## Tuning the minimum direct gap of ZnS (zinc blende) by varying the thickness of a film with (110) faces

At what thickness of a film with (110) faces does the minimum direct gap of ZnS (zinc blende) reach 2.25 eV, to within 0.01 eV? We answer this with calculations using PBEsol in GPAW 26.7.0. The runs are restricted to 5.7, 9.5, 13.3 and 17 Å, and no other settings can be used.

Starting at 5.7 Å, we obtain 2.46 eV. At the extreme setting the value is too high. With no setting further out to try, the search has to continue on the opposite side, and 9.5 Å is the next candidate. Its result is 2.38 eV. We are getting closer but have not yet reached the target. A run further on, at 13.3 Å, gives 2.30 eV. The direction was right but the step too short, so we continue to 17 Å, which gives 2.26 eV. This is within the tolerance, so the search stops here.

The following table gathers the runs described above, listed in the order they were done.

<table>
<tr><th>thickness (Å)</th><th>minimum direct gap (eV)</th></tr>
<tr><td>5.7</td><td>2.46</td></tr>
<tr><td>9.5</td><td>2.38</td></tr>
<tr><td>13.3</td><td>2.30</td></tr>
<tr><td>17</td><td>2.26</td></tr>
</table>